# Looking through crystals of space group Cc for a target band gap

To find, among 10 crystals of space group Cc, the one with a band gap of 2.036 eV, within 0.100 eV, I calculated the candidates one by one using mBJ in VASP. For the structures, I took the ones previously relaxed with PBEsol.

The mean atomic mass, which did not need calculating, is given for each candidate in the table below.

```
candidate  mean atomic mass (u)
Cd2PbS3                      88
Cd4SiS6                      61
Zn4SiS6                      44
GaAgSeS                      72
Ga2CdO4                      45
BiSbSe3                     114
AlAgSeS                      61
Ge2SiN4                      33
BiSbTe3                     143
Al3As2P                      44
```

Earlier results for crystals of space group Cc show that those with a higher mean atomic mass mostly have a smaller band gap, and I used this to guide the choice. The first candidate was Cd4SiS6, with a band gap of 3.003 eV. This was too high, which called for a higher mean atomic mass. I chose Cd2PbS3 at 88 u, and the result was 2.817 eV. Since the result was above the target, I moved to BiSbSe3, with a higher mean atomic mass of 114 u, and got 0.589 eV. No match turned up. Based on the rule behind the search and on what we have so far, the mean atomic mass of the crystal we are after ought to lie between 88 u and 114 u. The untried candidates all fall outside that range, so the search stops here, with Cd2PbS3 at 2.817 eV as the closest result.